Screening crystals that contain sodium for a given elastic constant C11

Using PBE in CP2K 2026.2, we calculate the elastic constant C11 of 8 crystals that contain sodium one by one until a value of 215.62 GPa, within 7.00 GPa, is found.

Values of formation energy for all candidates, known from earlier calculations, are collected in the table below.

| candidate | formation energy (eV/atom) |
|---|---|
| NaSnSb (P4/nmm) | -0.124 |
| NaLiS2 (P6_3/mmc) | -0.899 |
| CsNaCl2 (R-3m) | -1.891 |
| NaCl (rock salt) | -1.897 |
| NaSbS2 (R-3m) | -0.652 |
| NaLiTa2O6 (R3) | -2.742 |
| NaLaTi2O6 (P4/mmm) | -3.026 |
| NaInF4 (R-3m) | -2.557 |

Earlier results for crystals that contain sodium show that those with a higher formation energy mostly have a lower elastic constant C11. This guides the choice of candidates.

The calculation begins with NaCl and yields 49.60 GPa. To raise the result, we select NaLaTi2O6, with a lower formation energy of -3.026 eV/atom. Its value is 323.81 GPa. A straight line through the two most recent results meets the target at a formation energy near -2.581 eV/atom. The nearest remaining candidate, NaInF4 with -2.557 eV/atom, gives 100.59 GPa. Drawing a straight line through the last two points gives a formation energy of about -2.799 eV/atom for the target. NaLiTa2O6, with -2.742 eV/atom, is the nearest of those left and gives 216.59 GPa. This matches the target of 215.62 GPa, so the search ends with this crystal.